Among 11 films that contain silicon, we seek a crystal whose ionisation energy equals 6.529 eV to within 0.090 eV. Candidates are calculated one after the other with RPBE, using SIESTA. Structural relaxation preceded the calculations and was carried out with PBE.

Values of the band gap are available for every candidate from prior calculations. They are given in the table.

```
candidate        crystal structure             film  band gap (eV)
ZnSiN2(11-20)                 P3m1            9.2 Å          1.124
Si2N2O(110)                 Cmc2_1            9.4 Å          3.607
Sc2TiSiO7(010)                  Cm            4.4 Å          3.064
SiGe(11-20)                   P3m1  4.0 Å, H-capped          2.287
HfSiO4(001)                 I4_1/a           10.5 Å          4.540
ZrSiO4(110)               I4_1/amd            7.1 Å          4.026
SnSiO4(100)                P-42_1m            9.1 Å          1.765
SiGeN2O(010)                    Cm            4.5 Å          0.676
SiO2(100)                   C222_1           13.1 Å          1.451
TiSiC2(11-20)               P6_3mc            8.0 Å          0.917
Si3Ge2Sn(11-20)               P3m1  4.1 Å, H-capped          2.190
```

For films that contain silicon, previous calculations indicate that the ionisation energy is mostly higher where the band gap is larger. The candidates are selected on this basis.

The search begins with Sc2TiSiO7(010). Its ionisation energy is 4.949 eV.

Since the value is too low, the search moves to a larger band gap and takes HfSiO4(001) (4.540 eV), which yields 7.193 eV.

A linear estimate from the last two results puts the target near a band gap of 4.103 eV. The closest remaining candidate is ZrSiO4(110), with 4.026 eV, which yields 7.543 eV.

Contrary to expectation, the calculation for ZrSiO4(110) moves the result away from the target. The band gap is therefore not decisive by itself. The search is continued. Being above the target, the result points to a crystal with a smaller band gap. For Si2N2O(110), with 3.607 eV, the calculation gives 6.564 eV.

This crystal is therefore the one sought, and the search ends.